# Which pressure gives Cd5TeSeS3 (Imm2) the wanted minimum direct gap

At which pressure does Cd5TeSeS3 (Imm2) have a minimum direct gap of 0.657 eV, within 0.020 eV? The calculations below, done with vdW-DF in SIESTA 5.4.2, answer this. We can only run the calculations at 0, 2, 4, 6 and 8 GPa.

Run one, at 2 GPa: 0.562 eV.
Since the result is too low and a single run shows no direction, I ran 4 GPa next. It gives 0.660 eV.
That is within the tolerance of the target, so the search ends here.